### Finding the biaxial strain in the (0001) plane that gives AlBiO3 (R3m) a chosen density

Target: a density of 8.60 g/cm³ ± 0.02 g/cm³ for AlBiO3 (R3m). Setting varied: biaxial strain in the (0001) plane. Method: PET-MAD-S 1.6, run in UPET. Runs are possible only at the following settings: -3, -2, -1 and 0 %.

Starting at 0 %, the result is 8.45 g/cm³. The result so far is too low. As stretching a crystal usually lowers its density, the search moves to −1 %, which yields 8.60 g/cm³. That is within the tolerance. The search stops here, after two runs.